Band gap as a criterion for choosing among crystals that contain hafnium

The question considered here is which of 11 crystals that contain hafnium has a band gap of 1.0 eV, within 0.1 eV. The band gap is calculated for one candidate at a time with r2SCAN+rVV10 in VASP. Structural relaxation preceded these calculations and was carried out with PBE. As a guide, the table below gives the mean atomic mass, which is known for every candidate:

```json
[
  {"candidate": "HfMoN2", "structure": "P-3m1", "mean atomic mass (u)": 75.6},
  {"candidate": "HfMn", "structure": "WC type", "mean atomic mass (u)": 116.7},
  {"candidate": "HfSi5N8", "structure": "R-3m", "mean atomic mass (u)": 30.8},
  {"candidate": "Hf3N2", "structure": "R-3m", "mean atomic mass (u)": 112.7},
  {"candidate": "Sr2HfTiO6", "structure": "P4mm", "mean atomic mass (u)": 49.8},
  {"candidate": "ZrHfSi2", "structure": "Pmmm", "mean atomic mass (u)": 81.5},
  {"candidate": "BaSrHfSnO6", "structure": "F-43m", "mean atomic mass (u)": 61.8},
  {"candidate": "ZrHfTi2O8", "structure": "P-4m2", "mean atomic mass (u)": 41.1},
  {"candidate": "ZrHfSe4", "structure": "Pc", "mean atomic mass (u)": 97.6},
  {"candidate": "SrHf2SnO6", "structure": "P4/mmm", "mean atomic mass (u)": 65.9},
  {"candidate": "HfVSi", "structure": "half-Heusler", "mean atomic mass (u)": 85.8}
]
```

Among crystals that contain hafnium, a higher mean atomic mass has generally gone together with a smaller band gap in earlier results, and the search makes use of this.

1. For ZrHfTi2O8, the first candidate, the calculation yields 2.7 eV.
2. This is too high, so a crystal with a higher mean atomic mass is taken next: SrHf2SnO6, whose mean atomic mass is 65.9 u. It gives 3.3 eV.
3. This runs counter to the guiding tendency: SrHf2SnO6 is further from the target than before. The mean atomic mass accounts for the result only in part, and the search continues. A higher mean atomic mass is called for, as the last value was too high. For ZrHfSe4, with a mean atomic mass of 97.6 u, the calculation gives 1.0 eV.

This crystal is the one sought, and the search concludes after three runs.